An effective electron mass of 0.56 mₑ, to within 0.04 mₑ, is wanted from among 12 crystals of four elements. The effective electron mass is worked out in SIESTA 5.4.2 with WC, one crystal at a time. Before these calculations, each structure was relaxed using HSE06. Values of band gap for the candidates come from earlier calculations and are given below.

| candidate | structure | band gap (eV) |
|---|---|---|
| MgCu2GeSe4 | I-4 | 0.3 |
| CdCu2GeS4 | Aem2 | 0.3 |
| BaZrAl2O6 | R32 | 3.1 |
| GaInAg2O4 | P2/c | 0.4 |
| LaYSi2O7 | C2/m | 4.6 |
| BaTiAl2O6 | R32 | 1.7 |
| BaHfAl2O6 | R32 | 3.2 |
| LaYSi2O7 | C2/c | 4.6 |
| GaInAg2O4 | P2/m | 0.3 |
| Zn4SiGeO8 | I-4 | 2.4 |
| ScZrTaO6 | P4_2nm | 3.2 |
| CdCu2GeS4 | P1 | 0.4 |

Earlier results for crystals of four elements show that those with a larger band gap mostly have a larger effective electron mass. This guides the choice here, though the rule is drawn from crystals of four elements only.

The search starts with CdCu2GeS4 (Aem2), whose effective electron mass comes out at 0.11 mₑ. Too low. The next candidate should have a larger band gap, so Zn4SiGeO8 (2.4 eV) is tried. It gives 0.29 mₑ. Below the target, so the search moves to a larger band gap. BaHfAl2O6, with 3.2 eV, gives 0.55 mₑ. This crystal is the one sought. The search is complete after three runs.